Goal: among 13 crystals of space group P-6m2 that contain sulfur, find one with a formation energy of -0.388 eV/atom within 0.030 eV/atom. Each candidate is calculated in turn with LDA using SIESTA. Listed below is the volume per atom for each candidate, taken from earlier calculations.

| candidate | volume per atom (Å³) |
|---|---|
| NbReMo2S8 | 17.00 |
| VReTe2S2 | 18.79 |
| TaReS4 | 17.28 |
| CdZnS2 | 20.92 |
| VReS4 | 15.73 |
| GaTlSeS | 24.89 |
| NbReS4 | 17.23 |
| ZnHgS2 | 21.58 |
| Mo2Te2SeS | 21.17 |
| Sc2GaInS6 | 21.25 |
| NbMo3S8 | 17.09 |
| GaInSeS | 24.22 |
| WMo2S6 | 17.45 |

Guiding the choice is a trend from earlier results for crystals of space group P-6m2 that contain sulfur: those with a larger volume per atom mostly have a higher formation energy.

The first candidate is VReTe2S2, and its formation energy comes out as -0.445 eV/atom. With the value too low, CdZnS2 is tried next for its larger volume per atom of 20.92 Å³. Result: -0.609 eV/atom. Contrary to the rule of thumb, CdZnS2 takes the result away from the target, showing that volume per atom is not the whole story. Searching continues. Since the result falls short of the target, ZnHgS2 follows, with a larger volume per atom of 21.58 Å³, and yields -0.415 eV/atom. This crystal is the one sought, matching -0.388 eV/atom. The search ends after three runs.